**Identification of a crystal with a given effective electron mass among crystals of space group P6_3/mmc**

It was to be determined which of 13 crystals of space group P6_3/mmc has an effective electron mass of 0.97 mₑ within 0.04 mₑ. Candidates were calculated one after the other using GPAW at the GLLB-SC level. The calculations were based on structures relaxed in advance with PBEsol.

The table below gives the band gap of each candidate, as obtained in earlier calculations.

| candidate | band gap (eV) |
|---|---|
| Li3Sb | 1.31 |
| SrIF | 6.40 |
| KO | 5.28 |
| RbO | 5.10 |
| Zn2GaInO5 | 3.14 |
| K3Sb | 2.43 |
| Sr3ReH7 | 2.48 |
| ScGaO3 | 5.37 |
| CuScO2 | 4.48 |
| CsO | 4.93 |
| InAgO2 | 1.38 |
| NaO | 4.55 |
| ScAuO2 | 3.17 |

In earlier results for crystals of space group P6_3/mmc, candidates with a larger band gap mostly showed a larger effective electron mass as well. The search is directed accordingly.

The search was started with KO. Its effective electron mass was found to be 1.20 mₑ. The value exceeds the target. Accordingly, CuScO2, whose band gap is smaller at 4.48 eV, was calculated next and yielded 0.75 mₑ. Drawing a straight line through the previous two results pointed to a band gap of about 4.87 eV. Among those left, CsO (4.93 eV) was closest. Its result was 1.59 mₑ. A linear estimate from the last two results indicated a band gap of about 4.60 eV. The nearest remaining candidate, NaO (4.55 eV), yielded 0.97 mₑ. The target of 0.97 mₑ is thus met within the tolerance, and the search is concluded after four runs.